Using VASP 6.6.1 with PBEsol, the transverse speed of sound is calculated for one candidate at a time, to find which of 12 crystals of space group R-3m has a value of 4.5 km/s, within 0.1 km/s.

Each candidate's mean atomic mass is known in advance and appears in the table below.

| candidate | mean atomic mass (u) |
|---|---|
| CsLaTe2 | 131.75 |
| Cs2HF | 71.46 |
| Hf2GaC | 109.68 |
| ZrNiSi4 | 43.71 |
| GaAlN2 | 31.18 |
| LaHfN2 | 86.35 |
| RbYO2 | 51.59 |
| CoPdO2 | 49.34 |
| YPt3B | 136.99 |
| B6Bi | 39.12 |
| ScInS2 | 55.97 |
| Ca2AsCl | 47.63 |

Among crystals of space group R-3m, the transverse speed of sound has mostly been found to decrease as the mean atomic mass becomes higher in earlier results, so this helped decide which candidate to try next.

Starting with Ca2AsCl, the transverse speed of sound comes out as 2.6 km/s. The value is too low. The next choice is therefore GaAlN2, which has a lower mean atomic mass of 31.18 u, and its result is 5.5 km/s. The last two results give a straight line. The target lies at a mean atomic mass of about 36.85 u. Of the candidates left, B6Bi is closest (39.12 u). It gives 4.5 km/s. Since this lies within the tolerance, this crystal is the one being searched for.